# Adjustment of uniaxial strain along x toward a set volume per atom for Ru (hcp)

The target was a volume per atom of 12.76 Å³ for Ru (hcp), within 0.02 Å³, reached by varying the uniaxial strain along x. The calculations used LDA in the unnamed plane-wave code. Runs were possible only at -3, -2.5, -2, -1.5, -1, -0.5, 0, +0.5, +1, +1.5, +2 and +3 %.

At 0 %, the first run gave 13.09 Å³. It is known that stretching a crystal usually gives it more volume. Because the current value was too high, -2.5 % was chosen next. It gave 12.77 Å³. This was close enough to 12.76 Å³ to end the search. In total it took two runs.